We search 13 crystals that contain aluminium for a minimum direct gap of 3.857 eV, allowing 0.100 eV. The minimum direct gap of each candidate is computed separately with mBJ in VASP 6.6.1. Before these calculations, all structures were relaxed with a different method, PBEsol. The following table gives the known mean atomic mass for all candidates.

```
candidate	mean atomic mass (u)
AlGaInP3 (P3m1)	50.7
AlBN2 (Cm)	16.5
Al2GaAs2P (P3m1)	50.8
Al2GaN3 (Immm)	27.6
Al2InP3 (I-4m2)	43.6
AlTlSe2 (I4/mcm)	97.3
GaAlN2 (R-3m)	31.2
AlP (zinc blende)	29.0
Al3InO6 (R3)	29.2
SrZrAl2O6 (I-42m)	32.9
Sc3Zn2AlO8 (R-3m)	30.0
AlAgPt3O8 (R3m)	65.2
LuAlO3 (P-3m1)	50.0
```

The choice is guided by earlier results for crystals that contain aluminium: where the mean atomic mass is higher, the minimum direct gap is mostly smaller.

The first candidate is Al2GaN3, and its minimum direct gap comes out as 4.150 eV.

To bring the value down, the next candidate has a higher mean atomic mass. This is GaAlN2 at 31.2 u, giving 4.183 eV.

Against the rule of thumb, GaAlN2 took the value further from the target. The mean atomic mass alone does not decide the outcome, and we go on. To bring the value down, the next candidate has a higher mean atomic mass. This is SrZrAl2O6 at 32.9 u, giving 3.881 eV.

This crystal falls within the tolerance and is therefore the match. The search took three runs.